At which biaxial strain in the (0001) plane does the in-plane stress of GaInSbAs (P3m1) reach −0.724 GPa, within 0.100 GPa? We answer this with calculations using PBE in SIESTA 5.4.2. Settings in between cannot be run. The allowed settings are -1, -0.5, +0.5 and +1 %.

The first run is at −1 %. It gives −0.944 GPa. So far the result is too low. Since more stretching needs more tensile stress, we move to +0.5 %. The result is 0.453 GPa. One result at −1 % and one at +0.5 % enclose the target. The next setting, −0.5 %, lies between them. It gives −0.466 GPa. The target, −0.724 GPa, falls between the results for −1 % and −0.5 %. No setting lies between these two. Neither result is close enough. The best available is −1 %, which gives −0.944 GPa. Linear interpolation puts the target at about −0.77 %.